My goal was to find, among 13 crystals that contain magnesium, one whose band gap comes to 6.4 eV within 0.1 eV. I ran mBJ calculations in VASP 6.6.1 for one candidate at a time. Before these calculations I had relaxed the crystal structures with r2SCAN.

For guidance I used the known mean atomic mass of each candidate, given in this table.

| candidate | structure | mean atomic mass (u) |
|---|---|---|
| MgHfIn2O6 | P-3m1 | 52.8 |
| MgCdSe2 | R3m | 73.7 |
| MgSc2HfO6 | P-3m1 | 38.9 |
| Mg4SiGeO8 | P3m1 | 23.3 |
| MgZn4CdTe6 | Cm | 97.0 |
| MgZn2SeS2 | I-4m2 | 49.7 |
| Mg2AlAgSe4 | I-42m | 62.4 |
| MgZnO2 | P-4m2 | 30.4 |
| MgZnSe2 | Cm | 61.9 |
| MgCr2O4 | I4_1/amd | 27.5 |
| MgV2O6 | C2/m | 24.7 |
| MgPb4Se2S3 | Cm | 110.7 |
| Mg2Hg2SeS3 | P3m1 | 78.1 |

For crystals that contain magnesium, previous results suggest that a higher mean atomic mass tends to mean a smaller band gap, and I picked candidates accordingly.

1. The first crystal I calculated was MgSc2HfO6, which gave 4.4 eV.
2. Too low. Next I took Mg4SiGeO8, whose mean atomic mass is lower (23.3 u), and got 6.4 eV.

That makes this the crystal I was after, matching 6.4 eV closely enough.